We look for the pressure at which Ta2Mo2O11 (R-3m) has a minimum direct gap of 2.84 eV, within 0.01 eV, using optB86b-vdW in VASP 6.6.1. The crystal structures were relaxed beforehand with PBE+D3(BJ). Keep in mind that runs can be done only at 0, 2, 4 and 8 GPa.

At 0 GPa, the first result is 2.63 eV. Since the first run already used a setting at the edge of the range and gave too low a value, only one direction is left. The run with 2 GPa gives 2.68 eV. A straight line through the last two runs reaches the target at about 8.4 GPa. The nearest available setting is 8 GPa, which gives 2.85 eV. This meets the target of 2.84 eV within the tolerance, so no further runs are needed. In total the search took three runs.

Here is the full list of runs, kept in the order in which they were made.

```
pressure (GPa)  minimum direct gap (eV)
0                                  2.63
2                                  2.68
8                                  2.85
```